### Setting the mean nearest-neighbour distance of Mn3Co2Ni (P4/mmm) by biaxial strain in the (001) plane

The mean nearest-neighbour distance of Mn3Co2Ni (P4/mmm) depends on the biaxial strain in the (001) plane. Target: 2.4780 Å, tolerance 0.0010 Å. Each run is a PBE calculation in the unnamed code. We can run at -1.6, -0.8, 0, +0.8 and +1.6 % and at no other setting.

Start at +1.6 %. Result: 2.5030 Å. Current result: too high. From physics, stretching a crystal usually moves its atoms apart. So the search moves to 0 %. Result: 2.4881 Å. The last two points, joined by a straight line, hit the target near −1.08 %. Next run: −0.8 %. Result: 2.4813 Å. The last step went the right way but not far enough. Next is −1.6 %, further on. It gives 2.4751 Å. The search ends without a match. −1.6 % and −0.8 % are neighbours, and their results bracket 2.4780 Å. Both miss the tolerance. The closest is −1.6 % at 2.4751 Å. Linear interpolation puts the target near −1.23 %.

All runs are listed below in the order they were made.

| strain (%) | mean nearest-neighbour distance (Å) |
|---|---|
| 1.6 | 2.5030 |
| 0 | 2.4881 |
| −0.8 | 2.4813 |
| −1.6 | 2.4751 |